Target: a density of 8.03 g/cm³, within 0.30 g/cm³. Candidates: 8 crystals that contain cobalt. Each is calculated in turn with SevenNet-0 in SevenNet.

The table lists the known mean atomic mass of each candidate.

```
candidate  structure  mean atomic mass (u)
K2NaCoF6       F-43m                 27.41
MnFeCo9Pt       P3m1                 69.69
MnZnCo2F8         Pm                 32.51
ZrCo2Si2      I4/mmm                 53.05
Co3Ni3Ru         R3m                 64.85
Fe2CoPt         Pmmm                 91.43
ZnFeCo2       P4/mmm                 59.77
TaCo2Ni         R-3m                 89.38
```

Earlier results cover crystals that contain cobalt. Within this group, the density is mostly higher when the mean atomic mass is higher. This trend guides the next choice.

The search starts with TaCo2Ni. The calculated density is 12.24 g/cm³. The last result is too high. A crystal with a lower mean atomic mass is next. This is ZnFeCo2, with a mean atomic mass of 59.77 u. It gives 8.54 g/cm³. The target should lie near a mean atomic mass of 55.69 u, by a straight line through the last two results. ZrCo2Si2 has 53.05 u, the nearest value left. The calculation gives 6.48 g/cm³. After three runs, the search is closed without a result. By the guiding rule and the values obtained, the wanted crystal should have a mean atomic mass between 53.05 u and 59.77 u. No remaining candidate has a mean atomic mass in that range. The nearest value came from ZnFeCo2, at 8.54 g/cm³.